I have 12 crystals that contain selenium to choose from and want one with a mean nearest-neighbour distance of 2.51 Å, within 0.01 Å. The mean nearest-neighbour distance is calculated with optB88-vdW in SIESTA, candidate by candidate.

The mean atomic mass of each candidate is already known and is listed below.

| candidate | structure | mean atomic mass (u) |
|---|---|---|
| ZrSeS | C2/m | 67.42 |
| Li2ZnSnSe4 | I-4 | 64.23 |
| NaLiAl2Se4 | C222_1 | 49.97 |
| W3Te2Se4 | P3m1 | 124.73 |
| Cd4TeSe2S | Pmm2 | 95.91 |
| SnSe | Pnma | 98.84 |
| Cd4Se3S | Pmm2 | 89.83 |
| NaMn2InSe4 | I-42m | 70.45 |
| Ge2BiSb3Se8 | C222 | 96.52 |
| MnCu3Se2S2 | Cmm2 | 58.45 |
| Ga2Ge2Se5 | P-3m1 | 75.51 |
| Mg2InAgSe4 | I-42m | 73.40 |

For crystals that contain selenium, earlier results suggest that the mean nearest-neighbour distance is mostly larger where the mean atomic mass is higher. I let this guide the search.

First I calculate Ga2Ge2Se5, which gives 2.69 Å. Too high, so the next candidate should have a lower mean atomic mass. I pick MnCu3Se2S2, with 58.45 u, which gives 2.29 Å. If I draw a straight line through the last two results, the target falls at a mean atomic mass of about 67.83 u. The closest remaining candidate is ZrSeS, at 67.42 u, and it yields 2.61 Å. Fitting a straight line through the two latest results, I estimate a mean atomic mass of about 64.62 u. No remaining crystal is closer than Li2ZnSnSe4, with 64.23 u, which gives 2.51 Å. This candidate is the one I wanted, found after four runs.